To find at which biaxial strain in the (0001) plane the volume per atom of ZrN (NiAs type) comes to 11.952 Å³, within 0.010 Å³, we ran calculations with PBE in VASP 6.6.1. Calculations can be run only at the following settings: -1.5, -1, -0.5 and 0 %.

We start at 0 %, which gives 12.136 Å³.

The value so far is too high. Since stretching a crystal usually gives it more volume, the next run moves to −1 %, which gives 11.951 Å³. With this result inside the tolerance, the search for 11.952 Å³ is complete after two runs.